## The elastic constant C12 of crystals of four elements and the search for a set value

Among 12 crystals of four elements, we look for an elastic constant C12 of 62 GPa. A deviation of up to 2 GPa is accepted. Candidates are calculated one by one with PET-MAD-S 1.6, using UPET 0.3.1. Each candidate's volume per atom has been calculated before. The values are listed below.

| candidate | volume per atom (Å³) |
|---|---|
| Zn2Hg4Te3S3 (P3m1) | 28.21 |
| Ga3AsPN (P3m1) | 17.95 |
| CsAgClF (P4/mmm) | 29.73 |
| Ba2HfNbO6 (P4/mmm) | 14.19 |
| LiCdPdSn (F-43m) | 17.49 |
| LaLuV2O8 (I-4m2) | 13.95 |
| Al3Ga2As3P2 (R3m) | 21.86 |
| GaIn4As3P2 (R3m) | 26.21 |
| AlGaIn2Sb4 (P3m1) | 32.06 |
| CsRe2BiO8 (P-3m1) | 22.56 |
| CdPbTeSe (P3m1) | 37.68 |
| Al2Ga2Sb3As (P3m1) | 27.52 |

Earlier results for crystals of four elements give a useful rule. A larger volume per atom mostly comes with a lower elastic constant C12. So the volume per atom guides the choice.

For LiCdPdSn, the first candidate, the elastic constant C12 is 69 GPa.

Too high. We move to a larger volume per atom and pick Al3Ga2As3P2, whose volume per atom is 21.86 Å³. This gives 43 GPa.

A straight line through the last two results reaches the target at a volume per atom near 18.67 Å³. The closest candidate still left is Ga3AsPN (17.95 Å³), which gives 63 GPa.

This crystal meets the target of 62 GPa. The search ends after three runs.